A screen of crystals of space group I-4 that contain oxygen by formation energy

Which of 9 crystals of space group I-4 that contain oxygen has a formation energy of -2.2170 eV/atom, within 0.0600 eV/atom? The formation energy is calculated for one candidate at a time, with r2SCAN in VASP.

Earlier calculations give the mean nearest-neighbour distance for every candidate, as shown in the table.

\begin{tabular}{lr}
\hline
candidate & mean nearest-neighbour distance (Å) \\
\hline
ZrHfSiGeO8 & 1.783 \\
ZrHfNbAlO8 & 1.891 \\
Zr2SiGeO8 & 1.790 \\
Zn4SiSnO8 & 1.836 \\
Hf2NbVO8 & 1.954 \\
BaCaGe2H4O8 & 1.442 \\
KLaZrTiO6 & 2.109 \\
SiGeSn2O8 & 1.778 \\
LaTiSnO6 & 2.013 \\
\hline
\end{tabular}

Within crystals of space group I-4 that contain oxygen, those with a larger mean nearest-neighbour distance have mostly shown a lower formation energy in earlier results, and this guides the search. First in line is KLaZrTiO6, with a calculated value of -3.4314 eV/atom. The result lies below the target. The next candidate therefore has a smaller mean nearest-neighbour distance: ZrHfSiGeO8, at 1.783 Å, which gives -3.1472 eV/atom. To bring the value up, the search moves to a smaller mean nearest-neighbour distance. With 1.442 Å, BaCaGe2H4O8 is chosen, and it gives -1.9620 eV/atom. The result lies above the target. The next candidate therefore has a larger mean nearest-neighbour distance: SiGeSn2O8, at 1.778 Å, which gives -2.0231 eV/atom. The search ends here without a match. From the results so far and the rule that guided the search, the wanted crystal should have a mean nearest-neighbour distance between 1.778 Å and 1.783 Å, but none of the untried candidates falls in that range. The closest result came from SiGeSn2O8, at -2.0231 eV/atom.